We want to find, among 9 crystals of space group P6/mmm that contain iridium, a crystal with a maximum zone-centre phonon frequency without LO shift of 224 cm⁻¹, allowing 3 cm⁻¹ either way. The maximum zone-centre phonon frequency without LO shift is calculated for one candidate after another with PBEsol in the unnamed code. From earlier calculations, we already know the volume per atom of each candidate. They are listed here.

| candidate | volume per atom (Å³) |
|---|---|
| ThIr5 | 17.33 |
| LaIr3Si2 | 16.54 |
| GaIr3Ge2 | 16.81 |
| LaIr3Pb2 | 20.81 |
| SrGa2Ir3 | 17.44 |
| LaIr3Ge2 | 17.41 |
| YIr5 | 16.94 |
| CeIr5 | 17.06 |
| LaIr5 | 17.48 |

For crystals of space group P6/mmm that contain iridium, earlier results suggest that a larger volume per atom usually goes with a lower maximum zone-centre phonon frequency without LO shift. This helps us decide which candidate to try. First up is ThIr5, for which we obtain 218 cm⁻¹. To bring the value up toward the target, we try CeIr5, with a smaller volume per atom of 17.06 Å³. The result is 226 cm⁻¹. We are now close enough to the target of 224 cm⁻¹, and this crystal is the one we wanted.